### Pressure and the volume per atom of ScAlO3 (R3c)

The runs below seek the pressure at which ScAlO3 (R3c) has a volume per atom of 9.696 Å³, within 0.010 Å³. All of them were carried out with PBEsol in GPAW 26.7.0. Calculations in this data set can be run only at 0, 2, 4 and 6 GPa, and no intermediate settings are available.

A first calculation at 0 GPa returns 9.805 Å³. The value so far was too high, and since pressure lowers the volume per atom, the search moved to 4 GPa, which gave 9.603 Å³. Drawing a straight line through the two most recent results puts the target at about 2.2 GPa. The closest setting that can be used is 2 GPa, which gives 9.702 Å³. The result falls within the tolerance around the target 9.696 Å³, which ended the search after three runs.